Out of 13 crystals of space group R3m that contain sulfur, the goal is one with an elastic constant C11 of 41 GPa, within 3 GPa. Candidates are calculated one after another with PET-OMAD-S in UPET 0.3.1.

Previous calculations have already provided the mean nearest-neighbour distance of all candidates, as shown here:

```
candidate	mean nearest-neighbour distance (Å)
MgZn3HgS5	2.351
CdHgTeS	2.608
Pb4Te2SeS	2.918
Mg3Cd4Se5S2	2.552
AlCdPS	2.364
ZnAl4As4S	2.401
MgHg4S5	2.512
ZnGa4As4S	2.405
Be3CdSe3S	2.235
Be4CdS5	2.124
Zn3CdSe3S	2.407
ZnIn4As4S	2.548
ZnAlPS	2.316
```

Looking at earlier results for crystals of space group R3m that contain sulfur, the ones with a larger mean nearest-neighbour distance mostly show a lower elastic constant C11, so the mean nearest-neighbour distance serves as a guide in the choice.

The calculation for AlCdPS, the first candidate, gives 113 GPa. To bring the value down, the next candidate needs a larger mean nearest-neighbour distance. That is Pb4Te2SeS, with 2.918 Å, which gives 43 GPa. So this crystal is the one, found after two runs.